Among 9 films with (11-20) faces, we are looking for one with a surface energy of 0.50 J/m², within 0.02 J/m². We compute the surface energy for one crystal after another, using r2SCAN in VASP 6.6.1. The table below lists the mean nearest-neighbour distance for each candidate, taken from earlier calculations.

```
candidate          crystal structure    film  mean nearest-neighbour distance (Å)
SnC(11-20)                      R-3m   3.5 Å                               1.7787
GaInSb2(11-20)                   R3m   6.7 Å                               2.7012
BaSrO2(11-20)                  P-6m2   7.3 Å                               2.4439
AlSb(11-20)                 wurtzite   8.7 Å                               2.6465
Sn3TeSe2(11-20)                P-3m1   4.4 Å                               2.7850
GaHgSbTe(11-20)                  R3m  11.1 Å                               2.6676
ZnCdO2(11-20)                   P3m1   8.4 Å                               1.9870
MgCdSe2(11-20)                  R-3m   3.9 Å                               2.5328
CaZrNi2Sb2(11-20)                R3m   8.7 Å                               2.5583
```

Earlier results for films with (11-20) faces show that those with a larger mean nearest-neighbour distance mostly have a lower surface energy, and we use this to guide the choice.

The first candidate is CaZrNi2Sb2(11-20), which gives 1.33 J/m².

The result exceeds the target. The next choice, Sn3TeSe2(11-20), has a larger mean nearest-neighbour distance of 2.7850 Å and gives 0.14 J/m².

From the last two results, a straight line says we need a mean nearest-neighbour distance of roughly 2.7164 Å. Among the remaining crystals, GaInSb2(11-20) is nearest with 2.7012 Å. Its result is 0.50 J/m².

This is the one, so we stop the search here.